**Maximum zone-centre phonon frequency without LO shift among crystals that contain gallium**

Calculations with PET-MAD-S 1.6 in UPET 0.3.1, done one candidate at a time, are used to find which of 10 crystals that contain gallium has a maximum zone-centre phonon frequency without LO shift of 648.0 cm⁻¹ within 20.0 cm⁻¹. Known values of the bulk modulus from earlier calculations are collected for all candidates here.

```
candidate  structure  bulk modulus (GPa)
GaIn2P3         Imm2               68.60
Ga6Bi5Sb          Cm               43.23
ScGa5N6           Cm              177.45
Sc3GaC         Pm-3m              108.57
Al3GaInP5        R3m               76.19
Sc4GaN5         R-3m              212.28
AlGa2As2P      I-4m2               69.30
ScGa2N3           Cm              165.72
YGaIn4N6          Cm              136.71
Ga3SbN4           Pm              123.56
```

For crystals that contain gallium, earlier results show that the maximum zone-centre phonon frequency without LO shift is mostly higher where the bulk modulus is higher. This rule guides which candidate comes next. Sc3GaC comes first. Its maximum zone-centre phonon frequency without LO shift is 509.9 cm⁻¹. With the result too low, YGaIn4N6 is chosen for its higher bulk modulus of 136.71 GPa. It returns 618.2 cm⁻¹. Since the result falls short of the target, ScGa2N3 follows, its bulk modulus being higher at 165.72 GPa. The result is 713.1 cm⁻¹. For a target of 648.0 cm⁻¹, the results and the search rule narrow the bulk modulus to the range from 136.71 GPa to 165.72 GPa. No remaining candidate lies in that range. The nearest value found belongs to YGaIn4N6: 618.2 cm⁻¹.